A target minimum optical phonon frequency among crystals of space group P-4m2 that contain phosphorus

We search 9 crystals of space group P-4m2 that contain phosphorus for a minimum optical phonon frequency of 118 cm⁻¹, within 5 cm⁻¹. Candidates are calculated one by one with LDA in SIESTA.

Earlier calculations give the bulk modulus of each candidate:

| candidate | bulk modulus (GPa) |
|---|---|
| B2PN | 236.9 |
| In2AsP | 64.7 |
| LiIn3P2Te2 | 44.8 |
| In3AuP2Te2 | 63.0 |
| InBP2 | 105.5 |
| GaInP2 | 76.9 |
| In3CuP2Te2 | 63.5 |
| GaBP2 | 122.1 |
| GaAlP2 | 87.3 |

Among crystals of space group P-4m2 that contain phosphorus, those with a higher bulk modulus mostly have a higher minimum optical phonon frequency, according to earlier results. The search follows this.

1. We start with In3CuP2Te2, which gives 41 cm⁻¹.
2. This lies below the target. We move to a higher bulk modulus and pick InBP2 (105.5 GPa). It gives 120 cm⁻¹.

That matches the target of 118 cm⁻¹. The search ends here.